You wanted to know at which biaxial strain in the (110) plane C (diamond) has a band gap of 4.002 eV, to within 0.020 eV. I ran PBE in VASP at several settings to find out. Keep in mind that the calculations can only be done at 0, +1, +2 and +3 %.

Starting at 0 %, the calculation gave 4.117 eV.
After the first result came back too high at an end of the range, the search could only go one way. +2 % was next in line and returned 3.883 eV.
The last two runs, joined by a straight line, point to roughly +1.0 %. I used +1 %, the closest available, and it gave 3.994 eV.
This lands close enough to the target of 4.002 eV, and the search ended after three runs.